## Candidates among crystals of four elements with a prescribed formation energy

Sought: a crystal among 10 crystals of four elements whose formation energy is -1.39 eV/atom, within 0.05 eV/atom. The formation energy is obtained with PBEsol in Quantum ESPRESSO 7.5, for one candidate at a time. For each candidate, the volume per atom had already been calculated. These values are collected in the table below.

| candidate | structure | volume per atom (Å³) |
|---|---|---|
| CdHgTeS | R3m | 29.7 |
| KLaBrN | R3m | 24.7 |
| In5SbP2N2 | R3m | 22.5 |
| TiTaNbC3 | I4mm | 10.6 |
| Al3In5Sb6P2 | Pm | 29.9 |
| Zr2Hf3NO4 | R3m | 11.6 |
| NaAgBrF | R3m | 18.8 |
| Li4Au2SiSn | R3m | 15.1 |
| Al3InAs3P | Cm | 23.4 |
| K2Hg3Si2S8 | C2 | 25.0 |

In the earlier results for crystals of four elements, the formation energy was mostly higher for crystals whose volume per atom is larger. This trend guided the order in which candidates were examined.

1. The calculation for the first candidate, Al3In5Sb6P2, yields -0.11 eV/atom.
2. With the result too high, NaAgBrF is taken next, as its volume per atom of 18.8 Å³ is smaller. It gives -1.37 eV/atom.

The target of -1.39 eV/atom is matched within the tolerance by this crystal, and the search was closed after two runs.